From 11 crystals that contain nitrogen, find one with a band gap of 0.97 eV, to within 0.08 eV. Candidates are calculated singly with vdW-DF-cx in SIESTA. The crystal structures were relaxed beforehand with another method, PBE.

Known in advance is the mean atomic mass of every candidate:

```json
[
  {"candidate": "Zr3Sn3N8 (R-3m)", "mean atomic mass (u)": 52.99},
  {"candidate": "Lu2ZrS2N2 (P-6m2)", "mean atomic mass (u)": 76.19},
  {"candidate": "HfWMo2N4 (P2/m)", "mean atomic mass (u)": 76.28},
  {"candidate": "NbAlWN3 (P-62c)", "mean atomic mass (u)": 57.62},
  {"candidate": "La4Te3N2 (Pnnm)", "mean atomic mass (u)": 107.38},
  {"candidate": "MoN (P6_3/mmc)", "mean atomic mass (u)": 54.98},
  {"candidate": "Sc2AlGaB2N6 (Cm)", "mean atomic mass (u)": 24.36},
  {"candidate": "Nb2WCN2 (Amm2)", "mean atomic mass (u)": 68.28},
  {"candidate": "Ti5Nb2C3N4 (R3m)", "mean atomic mass (u)": 36.94},
  {"candidate": "Si3N4 (P6_3/m)", "mean atomic mass (u)": 20.04},
  {"candidate": "Zr3Si3N8 (R-3m)", "mean atomic mass (u)": 33.57}
]
```

For crystals that contain nitrogen, earlier results suggest that a higher mean atomic mass mostly comes with a smaller band gap. The candidates are picked with this in mind. The first candidate is La4Te3N2, with a band gap of 0.60 eV. Below the target: a lower mean atomic mass is needed, and Lu2ZrS2N2, at 76.19 u, gives 0.77 eV. By a linear estimate from the last two results, the target lies at a mean atomic mass near 39.50 u. Closest among the rest is Ti5Nb2C3N4, at 36.94 u, which gives 0.00 eV. With Ti5Nb2C3N4, the result moved away from the target, which the rule of thumb did not predict. Mean atomic mass is not everything, and the search continues. To bring the value up, Si3N4 is taken next, since its mean atomic mass is lower (20.04 u). The result is 4.09 eV. Next comes Zr3Si3N8, whose mean atomic mass of 33.57 u is nearest to 32.93 u, where a straight line through the last two results reaches the target. It gives 0.99 eV. Here the crystal meets the target of 0.97 eV, and no further candidates need checking.